**Memo: which of the crystals with the wurtzite structure meets the wanted transverse speed of sound**

The question is which of 9 crystals with the wurtzite structure has a transverse speed of sound of 5.80 km/s, within 0.09 km/s. I calculate the transverse speed of sound with MACE-MPA-0+D3(BJ) in MACE 0.3.16, one candidate at a time.

I collected the volume per atom of the candidates from earlier calculations in the following table.

| candidate | volume per atom (Å³) |
|---|---|
| InSb | 34.71 |
| MgSe | 26.09 |
| InP | 25.89 |
| AlN | 10.42 |
| GaSb | 28.63 |
| GaN | 11.41 |
| AgH | 10.95 |
| InN | 15.81 |
| AlSb | 28.92 |

Earlier results for crystals with the wurtzite structure show that those with a larger volume per atom mostly have a lower transverse speed of sound. This relation guides the choice among the candidates.

1. First run: AlSb, giving 2.39 km/s.
2. Since the result is below the target, I picked a crystal with a smaller volume per atom: AlN, at 10.42 Å³. It gives 5.75 km/s.

That matches the target of 5.80 km/s, and the search ends after two runs.